## Locating the biaxial strain in the (100) plane at which Al2GaInN4 (P-42m) attains a prescribed minimum direct gap

For Al2GaInN4 (P-42m), the aim is to find the biaxial strain in the (100) plane at which the minimum direct gap comes to 2.80 eV within 0.02 eV. Calculations with HSE06@PBE, carried out in GPAW, settle the matter. Before these calculations were made, the structures had been relaxed with a different method, LDA. At our disposal are runs at the settings 0, +1.5, +3 and +4.5 % and at no others, and it is within this set that the answer has to be found.

Starting at 0 %, one obtains 3.26 eV.

The search began at an end of the available settings, where the result proved too high. With every remaining option on the opposite side, the natural next step was +3 %, and it produced 2.94 eV.

A linear estimate from the last two results places the target at about +4.3 %, so the next run is made at +4.5 %, the closest setting available, and gives 2.80 eV.

The result falls within the tolerance of the target, and the search is complete after three runs.